My goal was a maximum zone-centre phonon frequency without LO shift of 620.3 cm⁻¹ for TiO2 (I4_1/amd), within 1.0 cm⁻¹, by adjusting the biaxial strain in the (110) plane. I did the calculations in UPET at the PET-OMat-S level. Any run I do has to be at one of -3, -2, -1 and 0 %, as no other settings are possible.

The first calculation was at 0 %. It came out at 605.5 cm⁻¹.

The value from my first run was too low, and that run had used the last setting available in that direction. That left one side only, so I tried -2 % and got 620.3 cm⁻¹. This is close enough to 620.3 cm⁻¹, and the search ended with that run.